Sr2ZrRuO6 (I4/m): locating a target volume per atom as a function of biaxial strain in the (001) plane

For Sr2ZrRuO6 (I4/m), the biaxial strain in the (001) plane yielding a volume per atom of 12.422 Å³ to within 0.040 Å³ is sought. PBEsol calculations with Quantum ESPRESSO 7.5 are used for this purpose. The search was confined to the discrete settings -2, -1, 0, +1 and +2 %.

An initial run at 0 % yields 12.791 Å³.

−1 % was tried next, because the value so far was too high and stretching a crystal usually gives it more volume. It gave 12.611 Å³.

Linear estimation based on the last two runs gives a setting of about −2.1 %. The run at −2 %, the closest available, results in 12.438 Å³.

The tolerance is therefore satisfied, and the search was completed after three runs.

The following table gives all runs described above, in the sequence in which they were carried out.

| strain (%) | volume per atom (Å³) |
|---|---|
| 0 | 12.791 |
| −1 | 12.611 |
| −2 | 12.438 |